# Finding a suitable maximum zone-centre phonon frequency without LO shift among crystals of space group P-4m2

Which of 10 crystals of space group P-4m2 has a maximum zone-centre phonon frequency without LO shift of 147 cm⁻¹, to within 20 cm⁻¹? We calculate the maximum zone-centre phonon frequency without LO shift for one candidate at a time, using WC in SIESTA. Before we begin, it helps to look at the mean nearest-neighbour distance of each candidate, known from earlier calculations.

```
candidate	mean nearest-neighbour distance (Å)
HgCdSe2	2.6633
AlInSbP	2.5549
Ni2AsBr	2.3120
B2SbAs	2.1587
CuInS2	2.3479
In2PN	2.3133
BiVO4	2.0648
Ga3CuP2Se2	2.3831
CdHg3Te4	2.8255
ZrGeO4	1.9661
```

A helpful pattern from earlier results on crystals of space group P-4m2 is that a larger mean nearest-neighbour distance usually comes with a lower maximum zone-centre phonon frequency without LO shift. We follow it when choosing.

The first candidate is Ga3CuP2Se2. Its maximum zone-centre phonon frequency without LO shift comes out as 363 cm⁻¹. We are above the target, so we go to HgCdSe2, whose mean nearest-neighbour distance is larger at 2.6633 Å. This gives 188 cm⁻¹. A linear estimate from the last two results suggests a mean nearest-neighbour distance of about 2.7289 Å. Among those left, CdHg3Te4 is nearest at 2.8255 Å. Its result is 159 cm⁻¹. This is close enough, so this crystal is our answer after three runs.